Crystals of two elements: search for a given minimum direct gap

The question was which of 16 crystals of two elements has a minimum direct gap of 0.939 eV, within 0.200 eV. We calculated the minimum direct gap for one candidate at a time with PW91 in GPAW 26.7.0. We did not relax the structures again. They had been relaxed earlier with PBEsol. The candidates and their already known mean atomic masses were as follows.

| candidate | structure | mean atomic mass (u) |
|---|---|---|
| PbTe | rock salt | 167.4 |
| SbO2 | C2/c | 51.3 |
| Na2Se | antifluorite | 41.7 |
| SiO2 | P6_422 | 20.0 |
| SiO2 | I4_1/amd | 20.0 |
| LuF3 | P-3m1 | 58.0 |
| GeTe | R3m | 100.1 |
| TiO2 | Pnma | 26.6 |
| SiO2 | Imma | 20.0 |
| Mg2Si | antifluorite | 25.6 |
| CdTe | zinc blende | 120.0 |
| Nb2O5 | Pmmn | 38.0 |
| GaF3 | R-3c | 31.7 |
| Al2O3 | P3_121 | 20.4 |
| AlSb | wurtzite | 74.4 |
| SnO2 | P6_222 | 50.2 |

For crystals of two elements, earlier results indicated that the minimum direct gap is mostly smaller where the mean atomic mass is higher. The choice was guided by this.

The search began with TiO2. Its minimum direct gap was 3.347 eV. Too high. The next candidate, LuF3, had a higher mean atomic mass of 58.0 u and came out at 6.897 eV. This went the wrong way for LuF3, contrary to the rule of thumb. Clearly the mean atomic mass did not account for everything, and the search continued. Since the result was too high, we chose PbTe, with a higher mean atomic mass (167.4 u). Its result was 0.766 eV. The result was within the tolerance, and the search ended with this crystal.